Our goal is an effective hole mass of 0.367 mₑ, within 0.020 mₑ, and the candidates are 9 crystals that contain germanium. Each is calculated separately with PBEsol using GPAW. It should be kept in mind that the geometries come from a prior relaxation with rev-vdW-DF2. From earlier calculations, we know the band gap of each candidate. The values are collected in the table below.

<table>
<tr><th>candidate</th><th>structure</th><th>band gap (eV)</th></tr>
<tr><td>GeSnSeS</td><td>Pm</td><td>0.697</td></tr>
<tr><td>ScGe2SbTe5</td><td>P3m1</td><td>0.403</td></tr>
<tr><td>GeBi3SbTe7</td><td>P3m1</td><td>0.341</td></tr>
<tr><td>Sc4GeTe7</td><td>P-3m1</td><td>0.362</td></tr>
<tr><td>GeSnS2</td><td>P1</td><td>0.831</td></tr>
<tr><td>Ge2BiSbTe5</td><td>P3m1</td><td>0.404</td></tr>
<tr><td>ScGeSb3Te7</td><td>P3m1</td><td>0.395</td></tr>
<tr><td>Ge2SeS</td><td>Pmn2_1</td><td>0.720</td></tr>
<tr><td>Ge4SeS3</td><td>Pm</td><td>0.890</td></tr>
</table>

Earlier results for crystals that contain germanium show that those with a larger band gap mostly have a larger effective hole mass as well. This trend guides the choice of which candidate to try next.

Taking GeBi3SbTe7 first, we obtain 0.065 mₑ. That result is too low, so a crystal with a larger band gap comes next: Ge2SeS, whose band gap is 0.720 eV. It gives 0.299 mₑ. From the last two points, a straight line reaches the target at a band gap of about 0.830 eV. We therefore calculate GeSnS2, whose band gap of 0.831 eV is closest, and obtain 0.401 mₑ. At this point the search comes to an end without finding the crystal it was after. Both the guiding rule and the earlier results indicate a band gap between 0.720 eV and 0.831 eV, but among the candidates not yet tried there is none whose band gap lies between these bounds. The closest of the computed values was that of GeSnS2, namely 0.401 mₑ.